Finding a crystal with the wanted density of states near the Fermi level among crystals that contain magnesium

We search 10 crystals that contain magnesium for one with a density of states near the Fermi level of 0.487 states/eV per atom, within 0.010 states/eV per atom, and calculate each candidate in turn with PBEsol in GPAW 26.7.0. For each candidate, we already know the mean nearest-neighbour distance from previous calculations. The table collects these values.

| candidate | mean nearest-neighbour distance (Å) |
|---|---|
| MgZr3 (Cu3Au type) | 3.1205 |
| Mg2CdBi2 (P-3m1) | 2.9789 |
| MgZn2 (cubic Laves) | 2.7103 |
| Mg2ScTaS6 (Fm-3m) | 2.5839 |
| MgZrRuSn (F-43m) | 2.8656 |
| MgSi2 (R-3m) | 2.5350 |
| Mg2CdCu3As4 (P-42m) | 2.4982 |
| LiMgIn2 (F-43m) | 3.0456 |
| MgBi (WC type) | 3.1311 |
| SrMgCuBi2 (P3m1) | 2.9069 |

For crystals that contain magnesium, earlier results link a larger mean nearest-neighbour distance to a higher density of states near the Fermi level in most cases, and we pick candidates accordingly. First comes SrMgCuBi2, with a result of 0.444 states/eV per atom. Too low, so we pick LiMgIn2, with a larger mean nearest-neighbour distance of 3.0456 Å, and get 0.488 states/eV per atom. This crystal matches the target of 0.487 states/eV per atom, and the search ends.